Biaxial strain in the (0001) plane as a means of setting the minimum direct gap of MgZnGe2O6 (R3)

Using Quantum ESPRESSO at the PBEsol level, we search for the biaxial strain in the (0001) plane at which MgZnGe2O6 (R3) attains a minimum direct gap of 3.250 eV, to within 0.030 eV. No settings other than -2, -1, 0, +1 and +2 % were included in the calculations.

The first calculation, at 0 %, gives 3.100 eV.

This falls short of the target, and a single run does not indicate the direction of change, so a second run is performed at −2 %, giving 3.353 eV.

From a linear estimate through the last two points, the target should lie at roughly −1.2 %. At −1 %, the closest available setting, we obtain 3.236 eV.

Agreement with 3.250 eV is thus achieved within the tolerance, concluding the search after three runs.